# Among crystals that contain gallium: which crystal has the effective hole mass we need

Our candidates are 13 crystals that contain gallium. The goal is an effective hole mass of 0.378 mₑ, within 0.040 mₑ. Each calculation uses PBE in Quantum ESPRESSO and covers one crystal. We did not relax the structures with the same method. That step was done with PBEsol. We already know the minimum direct gap of each candidate from earlier calculations:

```
candidate  structure  minimum direct gap (eV)
GaAgTeSe          Cc                      0.3
Ga4SeS3           Pm                      2.0
GaB3P2N2        P3m1                      0.6
GaAlP2         P-4m2                      1.6
Al2GaN3           Cm                      3.3
Al2GaInS6      P-3m1                      1.1
ScGaInBN4       P2/m                      1.7
AlGaSbAs         R3m                      0.4
YScGaN3         P3m1                      1.8
Y2GaN3        I4/mmm                      0.8
AlGaIn2N4       P3m1                      0.6
AlGa2InO6      P-3m1                      2.3
ScGaO3          P3m1                      2.8
```

Earlier results for crystals that contain gallium show that those with a larger minimum direct gap mostly have a larger effective hole mass. We use this to guide the choice.

First candidate: ScGaInBN4. Its effective hole mass is 0.754 mₑ.

We are above the target. So we look for a smaller minimum direct gap. Y2GaN3, at 0.8 eV, gives 0.372 mₑ.

The search is over after two runs: this crystal is the one we were looking for.